Determining the biaxial strain in the (0001) plane that yields a target density in GaN (wurtzite)

For GaN (wurtzite), the biaxial strain in the (0001) plane is to be found at which the density equals 5.891 g/cm³ within 0.010 g/cm³. To this end, a series of calculations is performed in LAMMPS with Stillinger-Weber. Runs were possible at 0, +1, +2 and +3 % only, and the discussion below is confined to these settings.

Beginning at 0 %, the first run returns 6.054 g/cm³.
At +1 %, the calculation gives 5.974 g/cm³. This setting was selected because the preceding value was too high and because stretching a crystal usually lowers its density.
The straight line defined by the last two results crosses the target at roughly +2.0 %. The run at +2 %, the nearest setting, gives 5.898 g/cm³.
This is sufficiently close to the target value of 5.891 g/cm³, and the search ends here.